**Share of Ga replaced by Zn as a control on the lattice parameter c of Ga2Te5 (I4/m)**

Calculations with r2SCAN+D4 in the unnamed plane-wave code are used to determine the share of Ga replaced by Zn at which Ga2Te5 (I4/m) has a lattice parameter c of 6.9104 Å, to within 0.0030 Å. No settings other than 0, 6.25, 12.5 and 25 % were considered in the runs.

The first run, at 0 %, gives 6.8787 Å. A value that is too low at the very end of the range leaves only one direction open. The search accordingly moves to 12.5 %, where the result is 6.9104 Å. This meets the target of 6.9104 Å within the tolerance, which concludes the search after two runs.